## Search over strain along [0001] under uniaxial stress for a given density of FeCo2Si6 (P-3m1)

The aim of this series of runs is to find the strain along [0001] under uniaxial stress at which the density of FeCo2Si6 (P-3m1) reaches 4.924 g/cm³, within 0.004 g/cm³. Each run is a PET-OMat-S calculation in UPET. Because runs are possible only at -2, -1, 0, +1 and +2 %, any setting outside this list lies beyond what the data set can address.

Starting at 0 %, the value obtained is 4.882 g/cm³.

The result up to here was too low. Given that stretching a crystal usually lowers its density, the appropriate next setting was -1 %, and it gave 4.904 g/cm³.

A linear estimate from the last two runs places the target near -1.9 %, so the next run is made at the nearest available setting, -2 %. It yields 4.922 g/cm³.

With this the search was complete, since the result is within the tolerance.